This memo records a search for the pressure at which MnCoS (half-Heusler) has a volume per atom of 12.697 Å³, within 0.020 Å³, using PBEsol in VASP. The set of permitted settings is 0, 1.5, 3 and 6 GPa. Runs outside this set are not possible.

Run 1 at 0 GPa: 12.746 Å³.

Status: too high. Because pressure lowers the volume per atom, the search moves to 1.5 GPa, which yields 12.630 Å³.

The results for the adjacent settings 0 GPa and 1.5 GPa enclose 12.697 Å³, yet each lies outside the tolerance. The closest result belongs to 0 GPa and amounts to 12.746 Å³. Joining the two results by a straight line gives an estimate of about 0.6 GPa for the target.